At which pressure does the mean nearest-neighbour distance of AlGa3As2N2 (P3m1) come to 2.0273 Å, within 0.0020 Å? Calculations with PET-MAD-S 1.6 in UPET 0.3.1 answer this. Runs are possible at 0, 2.5, 5, 7.5 and 10 GPa only.

A first run at 0 GPa returns 2.0742 Å.
So far the result is too high, and pressure usually brings the atoms closer together. The next run therefore uses 2.5 GPa and yields 2.0612 Å.
The last two runs, joined by a straight line, point to about 9.0 GPa. The search takes 10 GPa, the nearest available, and obtains 2.0277 Å.
With this result inside the tolerance, the search concludes after three runs.